We seek the share of Te replaced by S at which Cd2TeSe (R3m) attains a band gap of 0.19 eV, within 0.01 eV, using PBE calculations in the unnamed code. Calculations are, however, available only at 0, 25, 50, 75 and 100 %, so the answer must be drawn from these settings alone.

We begin at 50 %, which gives 0.25 eV. The value exceeds the target. Since one run alone does not reveal the direction of change, a further calculation is performed at 25 %, yielding 0.24 eV. The direction was correct and the distance insufficient. A run at 0 %, further along, gives 0.17 eV. Although the target of 0.19 eV is bracketed by the results for 0 % and 25 %, two neighbouring settings, it is not matched within the tolerance by either. The best available is 0 %, at 0.17 eV. A linear estimate places the target at about 7 %.